We look for the biaxial strain in the (001) plane at which NiSi (Pnma) has a mean nearest-neighbour distance of 2.293 Å. A difference of 0.002 Å is allowed. The runs use PBE in the unnamed code. Only a fixed set of settings can be used. These are -1, 0, +1 and +2 %.

We start at 0 %. The result is 2.288 Å.
The last run gives a value that is too low. The next setting follows from the fact that stretching a crystal usually moves its atoms apart. It is +2 %, and it gives 2.303 Å.
Fit a straight line to the last two points. It predicts the target at about +0.7 %. So we try +1 %, which gives 2.296 Å.
The search ends without a match. The settings 0 % and +1 % are next to each other, and 2.293 Å lies between their results. Both miss the tolerance. +1 % comes closest, at 2.296 Å. Linear interpolation between the two gives about +0.6 %.